The task was to find a crystal with a bulk modulus of 225.81 GPa, within 7.00 GPa, among 12 crystals that contain carbon. Calculations used PBE in Quantum ESPRESSO, one crystal after another.

Earlier work had computed the volume per atom for all candidates. The values follow.

| candidate | volume per atom (Å³) |
|---|---|
| Ca3CO (Pm-3m) | 18.57 |
| MoC (rock salt) | 10.38 |
| SiC (zinc blende) | 10.50 |
| ZrSiC2 (P3m1) | 13.45 |
| LiNi3C (Pm-3m) | 10.59 |
| Ru3GaC (Pm-3m) | 12.97 |
| TaC (zinc blende) | 14.09 |
| HfSiC2 (P-4m2) | 13.31 |
| SiSnC2 (P3m1) | 13.42 |
| Si4SnC5 (I-4m2) | 11.53 |
| ScRu3C (Pm-3m) | 13.52 |
| Y3PbC (Pm-3m) | 23.75 |

For crystals that contain carbon, earlier data linked volume per atom and bulk modulus. A larger volume per atom mostly came with a lower bulk modulus. That guided which candidate we tried. The search began with Y3PbC, which gave 78.12 GPa. This was too low. We picked TaC, with a smaller volume per atom of 14.09 Å³. The result was 225.55 GPa. The crystal matched the target. We stopped here.